PbO2 (Pa-3): search over strain along [001] under uniaxial stress for a target density

The question was at which strain along [001] under uniaxial stress the density of PbO2 (Pa-3) came to 10.14 g/cm³, within 0.01 g/cm³. This was answered by LDA calculations in SIESTA. Settings available for the runs: 0, +1.5, +3 and +4.5 %. Nothing in between could be run.

The first run, at +3 %, gave 10.09 g/cm³. Since the value was too low and stretching a crystal usually lowers its density, the setting was moved to +1.5 %. That run gave 10.14 g/cm³. This result was close enough to the target of 10.14 g/cm³, within the tolerance, and the search was finished.